### Adjusting pressure to set the density of AlSb (R-3m)

Objective: find the pressure at which the density of AlSb (R-3m) reaches 5.65 g/cm³ within 0.03 g/cm³. Each run is an r2SCAN calculation in the unnamed plane-wave code. Runs are available only at the following settings: 0, 2, 4 and 8 GPa.

The first run is made at 8 GPa and gives 6.09 g/cm³.

As pressure raises the density, a value that is too high indicates on which side to continue. The next run uses 4 GPa and yields 5.81 g/cm³.

From a linear estimate the target lies at about 1.7 GPa. At 2 GPa, the nearest available setting, the value is 5.65 g/cm³.

This is within the tolerance, and the search ends.